At which pressure does the basal-plane lattice thermal conductivity at 300 K of SiC (wurtzite) come to 576 W/(m K), within 6 W/(m K)? I used PBEsol calculations in GPAW 26.7.0 to find out. My runs can be set up at 0, 1.5, 3 and 6 GPa and nowhere else.

The first run, at 0 GPa, gives 514 W/(m K). At the extreme setting used first, the result was too low. I therefore turned to the remaining side and ran 1.5 GPa, which gives 544 W/(m K).

A straight line through the last two runs reaches the target at about 3.1 GPa. The nearest setting available is 3 GPa, which gives 574 W/(m K). I accepted this value, since it lies within the tolerance, and made no further runs.